Here we search for one setting. What biaxial strain in the (001) plane brings the density of YHg (CsCl type) to 9.57 g/cm³? We accept any result within 0.02 g/cm³. The runs use VASP 6.6.1 with rSCAN. The answer must come from the settings we can actually run. Those are -2, -1, 0, +1 and +2 %, and only those.

We start at 0 %. The result is 9.43 g/cm³. So far the value is too low. Since stretching a crystal usually lowers its density, the search moves to −1 %. That run gives 9.50 g/cm³. A linear estimate gives about −2.0 %. We pick −2 %, the closest available setting. The run gives 9.56 g/cm³. The result lies within the tolerance. The search is over after three runs.